Among 12 crystals of space group R-3m I want to find one with a density of 10.81 g/cm³, within 0.40 g/cm³. The density is computed with EAM in LAMMPS for one candidate after another. Each candidate comes with a known mean atomic mass, given in this table.

```
candidate  mean atomic mass (u)
Al3Co                     34.97
Zr2TiAl                   64.32
Co2Ni4Pd                  65.58
Co3Ni3Cu2                 60.00
Al2Cu5Pt                  70.85
Zr2FePd3                  92.93
TaPd                     143.69
Ni3Cu                     59.91
FeCo                      57.39
FeNi2Au                   92.55
Cu                        63.55
CoPt                     127.01
```

Among crystals of space group R-3m, a higher mean atomic mass has mostly gone with a higher density in earlier results, so I let that steer the search.

My first choice is Co3Ni3Cu2, with a result of 8.72 g/cm³.

Since the value lies below the target, I choose a crystal with a higher mean atomic mass. This is Al2Cu5Pt (70.85 u), which gives 9.12 g/cm³.

A straight line through the last two results puts the target at a mean atomic mass of about 116.69 u. Of the crystals left, CoPt comes nearest, at 127.01 u, and it gives 16.34 g/cm³.

Drawing a straight line through the two latest points, I expect the target at a mean atomic mass of about 84.00 u. I take FeNi2Au, at 92.55 u, the nearest one left, and obtain 11.90 g/cm³.

This is where the search ends without a match. The rule and the results both point to a mean atomic mass between 70.85 u and 92.55 u, and no untried candidate has one there. The nearest result belongs to FeNi2Au, at 11.90 g/cm³.